The task is to find the thickness of a film with (11-20) faces that brings the mean nearest-neighbour distance of TaNbCN (P3m1) to 2.10 Å, within 0.01 Å. Each run uses PBEsol in VASP. Runs are possible at 4.5, 6, 7.5 and 9 Å only.

The first run, at 6 Å, gives 2.07 Å.

The result lies below the target. A second run at 9 Å shows the direction and gives 2.12 Å.

The target lies between the results at 6 Å and 9 Å, so the next run uses 7.5 Å, which lies between them. It gives 2.10 Å.

This meets the target of 2.10 Å within the tolerance, so no further run follows.

The table that follows collects the runs described above in chronological order.

| thickness (Å) | mean nearest-neighbour distance (Å) |
|---|---|
| 6 | 2.07 |
| 9 | 2.12 |
| 7.5 | 2.10 |